The aim is to find the biaxial strain in the (0001) plane at which the strain normal to the plane of CoCu6Pt (P-6m2) reaches -1.08 %, within 0.10 %. This is determined with PBE calculations in VASP. Runs are available at -1.5, -0.75, +0.75 and +1.5 % and at no intermediate or further settings.

Starting at -0.75 %, the calculated value is 0.57 %. The result so far is too high. Since a crystal that is stretched in a plane usually gets thinner across it, the next run used +0.75 %, which gave -0.56 %. A linear estimate based on the last two runs gives +1.44 %. This is rounded to the nearest available setting, +1.5 %, which gives -1.12 %. This is sufficiently close to the target of -1.08 %, so the search ends after three runs.